The task is to find, among 12 crystals that contain tin, a crystal with a volume per atom of 29.51 Å³, to within 0.60 Å³, calculating one candidate at a time with PBE in GPAW 26.7.0. Here is the mean atomic mass for each candidate, known before we start:

```
candidate          mean atomic mass (u)
CoCuAgSn (F-43m)                   87.3
AuSn2SbTe5 (P3m1)                 132.7
Cd2SnTe3 (I4/mmm)                 121.1
Sr2In2SnPb (P3m1)                 121.8
SiGe2Sn (Imm2)                     73.0
Si12SnC3 (P3m1)                    30.7
Mn2FeSnO6 (R3)                     38.0
Li2CuSn (Heusler)                  49.0
Sn3C (P3m1)                        92.0
LiMgPdSn (F-43m)                   64.1
Al2Sn (Pnnm)                       57.6
GeSnO3 (C2/c)                      47.9
```

Earlier results for crystals that contain tin show that a higher mean atomic mass mostly goes with a larger volume per atom, and we use that to pick the next candidate.

1. The first calculation is for GeSnO3, and the result is 15.45 Å³.
2. The value is too low. The next choice is therefore Sr2In2SnPb, which has a higher mean atomic mass of 121.8 u, and its result is 33.65 Å³.
3. The value lies above the target. A crystal with a lower mean atomic mass should help, so Sn3C (92.0 u) is next, giving 24.32 Å³.
4. Since that is too low, Cd2SnTe3, with a higher mean atomic mass of 121.1 u, is next. Result: 29.70 Å³.

So the search stops here, since this crystal is the one we were after, found after four runs.